This memo tracks a search: for Hf3MoN2 (Amm2), what strain along [001] under uniaxial stress brings the mean nearest-neighbour distance to 2.1478 Å within 0.0020 Å? Each run uses PBEsol in SIESTA 5.4.2. The settings available for runs are 0, +1.2, +2.4 and +3.6 %, and only those.

At 0 %, the first result is 2.1349 Å.

So far the result is too low. We know that stretching a crystal usually moves its atoms apart, so that points to +1.2 % as the next setting. It gives 2.1467 Å. Close enough to the target of 2.1478 Å, so we are done after two runs.